Using PBE in Quantum ESPRESSO, the ionisation energy is calculated for one candidate after another, in order to find which of 13 films that contain gallium reaches 4.71 eV within 0.08 eV.

Earlier calculations give the following values of band gap for the candidates.

| candidate | crystal structure | film | band gap (eV) |
|---|---|---|---|
| Ga3Sb2P(100) | I-4m2 | 8.5 Å | 0.35 |
| Ga2O3(10-11) | R-3c | 8.4 Å | 1.81 |
| Ga3SbAsP(11-20) | P3m1 | 4.1 Å | 1.44 |
| GaP(110) | zinc blende | 7.8 Å | 1.30 |
| AlGaAsN(11-20) | P3m1 | 5.4 Å | 0.49 |
| Ga3AlN4(10-10) | – | 11 Å, Al at the surface | 1.62 |
| AlGa2N3(010) | Imm2 | 4.8 Å | 1.27 |
| ScGaO3(001) | C2/m | 5.9 Å | 2.66 |
| Ga5AsP4(010) | Cm | 3.9 Å | 1.85 |
| Al2Ga2SiO8(001) | C2/m | 22.5 Å | 1.74 |
| Ga3B2N5(110) | – | 8 Å, B at the surface | 1.01 |
| Al5GaN6(10-10) | P31m | 14.1 Å | 2.90 |
| Al3Ga3Bi2SbAs3(010) | Cm | 6.4 Å | 0.17 |

The choice is guided by earlier results for films that contain gallium: where the band gap is larger, the ionisation energy is mostly higher as well.

Starting with Ga3AlN4(10-10), the calculated ionisation energy is 5.43 eV. To lower the result, the search moves to a smaller band gap: Ga3B2N5(110), with 1.01 eV, gives 6.04 eV. The result for Ga3B2N5(110) moved away from the target, contrary to the rule of thumb. The band gap is therefore not all that determines the result. The search continues. As the value exceeds the target, the next candidate should have a smaller band gap. This is Al3Ga3Bi2SbAs3(010), at 0.17 eV, which gives 4.76 eV. This crystal therefore satisfies the condition, and the search ends after three runs.